**Selecting a crystal from crystals of space group Cm by its mean nearest-neighbour distance**

This part of the report searches 10 crystals of space group Cm for one with a mean nearest-neighbour distance of 2.282 Å, within 0.020 Å, and the mean nearest-neighbour distance of each candidate is calculated in turn with SevenNet-l3i5 in SevenNet. The mean atomic mass of every candidate is already known and is listed in the table below.

```
candidate	mean atomic mass (u)
AlGa2InAsP3	56.1
Si4C	24.9
Cu2HgSiTeSeS2	78.3
Al3Ga2InAs6	65.4
Si6GeC	31.6
Mg2ZnSi2GeP6	35.7
Y3Sc4N7	38.9
AlGa2InSb4	96.0
Cd4Te3Se	113.9
Ta2Nb2CN3	75.2
```

For crystals of space group Cm, earlier results indicate that a higher mean atomic mass usually goes together with a larger mean nearest-neighbour distance. This helped in deciding which candidate to try.

The search begins with Al3Ga2InAs6, for which the calculation gives 2.499 Å. As this is too high, a crystal with a lower mean atomic mass was needed, so Y3Sc4N7 (mean atomic mass of 38.9 u) came next and gave 2.287 Å. This value is sufficiently close to the target, so this crystal is the one the search was aiming for.